We want the pressure that brings the density of CsCl (rock salt) to 4.031 g/cm³, allowing 0.040 g/cm³ either way. Calculations with PBE in SIESTA 5.4.2 settle this. The settings we can compute are limited to 0, 2, 4 and 6 GPa.

At 0 GPa, the first run gives 3.170 g/cm³. The value so far is too low. Since pressure raises the density, the next setting to try is 2 GPa, which gave 3.549 g/cm³.

From a straight line through the two latest points, the target should lie near 4.5 GPa. At 4 GPa, the nearest available setting, we get 3.827 g/cm³. A straight line through the last two runs reaches the target at about 5.5 GPa. The nearest available setting is 6 GPa, which gives 4.052 g/cm³. That is within the tolerance, so the search stops here.